AlGa2N3 (P3m1): finding the biaxial strain in the (0001) plane that gives the wanted volume per atom

We want the biaxial strain in the (0001) plane that brings the volume per atom of AlGa2N3 (P3m1) to 11.08 Å³, give or take 0.03 Å³. Calculations with PBEsol, run in Quantum ESPRESSO 7.5, are used to find it. The set-up allows 0, +1, +2 and +3 % only, so any answer has to come from one of these.

Starting at +2 %, the result is 11.45 Å³.

Because stretching a crystal usually gives it more volume, and the current value is too high, +1 % is the setting to try next. It gives 11.27 Å³.

By a linear estimate the target sits at about -0.1 %, so the next run is at the nearest available setting, 0 %. Result: 11.09 Å³.

This meets the target of 11.08 Å³ to within the tolerance, and the search ends.